Calculations with PBE in GPAW are used to find the biaxial strain in the (010) plane at which Nb2O5 (Pbam) has a band gap of 2.41 eV, within 0.01 eV. Runs are restricted to -0.75, 0, +0.75 and +1.5 %.

A first run is made at 0 % and gives 2.47 eV.

The value exceeds the target. Since the direction is not known from a single run, a second run is made at -0.75 %, giving 2.53 eV.

A straight-line estimate through the last two points gives about +0.75 %. The nearest available setting is +0.75 %, and it yields 2.41 eV.

The tolerance is met, and the search is concluded after three runs.